Reaching a target in-plane stress in GaAlN2 (R-3m) by varying the biaxial strain in the (0001) plane

The question: at which biaxial strain in the (0001) plane does the in-plane stress of GaAlN2 (R-3m) reach 11.984 GPa, within 1.000 GPa? Calculations with revPBE+D3 in SIESTA 5.4.2 answer it. Runs are available only at -2, -1, +1 and +2 %.

The search starts at -2 %, which gives -13.895 GPa.

At this point the value is too low. A known fact helps here: more stretching needs more tensile stress. It points the search toward +1 %. The value for +1 % is 6.162 GPa.

By a linear estimate, the target lies at about +1.9 %. The nearest setting available is +2 %, which yields 11.526 GPa.

That result is close enough to the target of 11.984 GPa. The search stops here.